At which strain along [010] under uniaxial stress does the transverse strain of AlGa3AsP3 (Cm) come to 0.376 %, within 0.070 %? I answered this with PBEsol calculations in Quantum ESPRESSO 7.5. The available settings are -3, -1.5, +1.5 and +3 %. No runs are possible between or beyond these values.

The search began at +1.5 %, with a result of -0.361 %.
The value so far is too low. Since a crystal that is stretched in one direction usually shrinks across it, I moved to -3 %, which gave 0.703 %.
Drawing a straight line through the last two results, I expected the target near -1.6 %. The closest setting I could use was -1.5 %, which gave 0.349 %.
Since this lies within the tolerance, no further runs were needed. The search took three runs in total.